Calculations with GPAW 26.7.0 at the PBE+D3(BJ) level were carried out candidate by candidate to find which of 11 crystals of space group P4mm has a mean nearest-neighbour distance of 2.0810 Å within 0.0200 Å. For every candidate, the mean atomic mass was available beforehand and is given below.

| candidate | mean atomic mass (u) |
|---|---|
| ScCuBr2F2 | 51.05 |
| CdSnO2 | 65.78 |
| CuBiO2 | 76.13 |
| MgTiO3 | 24.03 |
| Ca2CdSnCl8 | 49.57 |
| CaZrI2O2 | 69.52 |
| Ni2TeSe | 80.99 |
| SrZrI2O2 | 77.44 |
| SrCa2SnF8 | 36.54 |
| Li2Be2SeC | 20.48 |
| InCuCl2F2 | 47.88 |

For crystals of space group P4mm, earlier results indicate that the mean nearest-neighbour distance is mostly larger where the mean atomic mass is higher. We use this to guide the choice. A first calculation for CdSnO2 gives 2.2072 Å. Being too high, this led us to a candidate with a lower mean atomic mass, namely ScCuBr2F2 (51.05 u), for which the calculation gives 2.2942 Å. The value for ScCuBr2F2 departs further from the target, against the expected trend, so the mean atomic mass is evidently not the only factor. With the result above the target, we turned to SrCa2SnF8, whose mean atomic mass of 36.54 u is lower, and found 2.2463 Å. As the result is too high, Li2Be2SeC was taken next because of its lower mean atomic mass, 20.48 u, and it gives 2.0852 Å. The search therefore ends with this crystal, which is the one that was sought.